Which of 10 crystals of space group R3m reaches a maximum zone-centre phonon frequency without LO shift of 582.0 cm⁻¹, within 10.0 cm⁻¹? Candidates are calculated one after another with PBE in the unnamed plane-wave code. The table lists the mean nearest-neighbour distance of every candidate, taken from earlier calculations.

```
candidate   mean nearest-neighbour distance (Å)
MgBe3Te2S2                               2.3082
NbAu3Se3S                                2.4750
GaInCuO4                                 1.9950
AlAgSeS                                  2.3394
GaInSbAs                                 2.6541
GaIn4P5                                  2.5181
VAu3Se3S                                 2.4044
TaAu3Se3S                                2.4732
CdHgS2                                   2.5754
Ti2InNi2P                                2.3829
```

The choice is guided by earlier results for crystals of space group R3m: where the mean nearest-neighbour distance is larger, the maximum zone-centre phonon frequency without LO shift is mostly lower.

Starting with NbAu3Se3S, the calculated maximum zone-centre phonon frequency without LO shift is 359.2 cm⁻¹.

The value is too low. MgBe3Te2S2, whose mean nearest-neighbour distance is smaller at 2.3082 Å, gives 578.0 cm⁻¹.

That meets the target within the tolerance. This crystal is the one sought, and the search ends here.